**Selection from crystals that contain germanium by longitudinal speed of sound**

Calculations with PET-MAD-S 1.6 in UPET 0.3.1 were performed for one candidate at a time, to identify which of 12 crystals that contain germanium has a longitudinal speed of sound of 3.301 km/s within 0.200 km/s.

For all candidates, the mean atomic mass is already known and is given in the following table.

| candidate | mean atomic mass (u) |
|---|---|
| Si2Ge3SnN8 (Pm) | 36.1 |
| Ge7C (P3m1) | 65.1 |
| PtGe4 (Ccce) | 97.1 |
| ZnGeAs2 (I-42d) | 72.0 |
| Si2Ge4SnPb (Pm) | 84.1 |
| GePb4C3 (Amm2) | 117.2 |
| NbVSiGe (Pmmm) | 61.1 |
| W2Mo2Si5Ge3 (Pm) | 76.5 |
| Si9Ge2PbC12 (P3m1) | 31.2 |
| Si5Ge2Pb5 (Pmm2) | 110.1 |
| GePb3Se4 (Pm-3m) | 126.3 |
| Hf2SiGeO8 (C2/m) | 48.8 |

Earlier results for crystals that contain germanium show that those with a higher mean atomic mass mostly have a lower longitudinal speed of sound. This trend guided the choice of candidates. For Ge7C, the first candidate, the calculated longitudinal speed of sound is 5.101 km/s. Since the value exceeds the target, PtGe4 was taken next because of its higher mean atomic mass of 97.1 u. The result is 4.075 km/s. A straight line through the last two results puts the target at a mean atomic mass of about 121.2 u. Of the remaining candidates, GePb4C3 (117.2 u) comes nearest and gives 3.430 km/s. This crystal is the one sought, and the search ends after three runs.